Among 12 crystals of four elements, which one has an elastic constant C13 of 37 GPa to within 8 GPa? I find out by calculating candidates one by one with MACE-MPA-0, in MACE 0.3.16. From earlier calculations, the candidates have the volumes per atom shown here.

| candidate | structure | volume per atom (Å³) |
|---|---|---|
| Mg2ZnCdSe4 | R-3m | 21.19 |
| Hf8B3NO4 | R-3m | 12.70 |
| AgSnBO4 | I-4 | 13.91 |
| HfTa2CN2 | P-3m1 | 11.21 |
| CaLi2Si2O6 | R-3 | 13.78 |
| TaW2MoN4 | P-3m1 | 10.24 |
| Sr2TiIrO6 | P4/mmm | 12.52 |
| Sc2FeBiO6 | R3 | 12.79 |
| LiTlSnP2 | P-4m2 | 28.18 |
| MgCdHg8Se10 | P3m1 | 30.59 |
| Mn3Ga2Co6Ge | P-3m1 | 11.82 |
| LuIn2BiO6 | P-3m1 | 14.78 |

For crystals of four elements, earlier results show that a lower elastic constant C13 mostly comes with a larger volume per atom. This guides my choice among the candidates.

I start with AgSnBO4 and obtain 70 GPa. Too high. I therefore pick LuIn2BiO6, whose volume per atom is larger at 14.78 Å³, and obtain 104 GPa. The result for LuIn2BiO6 moved away from the target, against the rule of thumb, so volume per atom is not all that counts. I continue the search. Since the result lies above the target, I choose a candidate with a larger volume per atom. It is Mg2ZnCdSe4 (21.19 Å³), and the result is 40 GPa. With this result the crystal matches the target, and I stop.